Matching a target effective electron mass within crystals of the CdI2 type

Aim: find which of 8 crystals of the CdI2 type has an effective electron mass of 0.35 mₑ, within 0.01 mₑ. The effective electron mass is calculated with r2SCAN+D3(BJ) in GPAW, one candidate at a time.

Table: minimum direct gap for each candidate, from earlier calculations.

```
candidate  minimum direct gap (eV)
PtO2                          2.32
HfS2                          2.22
ZrS2                          1.79
SnS2                          2.25
HfSe2                         1.76
MgCl2                         6.42
PbI2                          2.63
MgI2                          4.58
```

Earlier results for crystals of the CdI2 type show a trend. Those with a larger minimum direct gap mostly have a smaller effective electron mass. This guides the choice of candidates.

Start with SnS2. The run gives 0.43 mₑ. Too high. So the next candidate has a larger minimum direct gap. This is PbI2, at 2.63 eV. Result: 0.35 mₑ. This is the crystal we were looking for. No further candidate is needed.